## Picking from crystals of space group R3m a crystal with the right elastic constant C12

Among 14 crystals of space group R3m, the aim was to find one whose elastic constant C12 is 125.9 GPa, give or take 8.0 GPa. Each candidate was calculated in turn with MACE-MPA-0, using MACE.

For each candidate, the mean nearest-neighbour distance is known from earlier work, and I've listed it below.

| candidate | mean nearest-neighbour distance (Å) |
|---|---|
| CoAuSe2 | 2.34 |
| Sc4ZnCdO8 | 2.05 |
| B5As2P2N | 1.88 |
| TaNb2VC4 | 2.20 |
| Al8SbP7 | 2.39 |
| TiTaVC | 2.31 |
| LiAu2Sn2Pb | 2.80 |
| TiMoN | 2.08 |
| TaNb3CN3 | 2.20 |
| Al2Cd3O6 | 2.04 |
| Si2Ge5Sn3 | 2.52 |
| Y2ScAlN4 | 2.28 |
| SnPbSeS | 2.99 |
| TaNb3C3 | 2.20 |

Among crystals of space group R3m, a larger mean nearest-neighbour distance usually goes with a lower elastic constant C12, at least in earlier results. That steered which candidates I picked. First up was Si2Ge5Sn3, at 48.7 GPa. Since the result is below the target, I picked Y2ScAlN4, whose mean nearest-neighbour distance is smaller, at 2.28 Å. It came out at 131.2 GPa. So this is the crystal in question, and the search ended after two runs.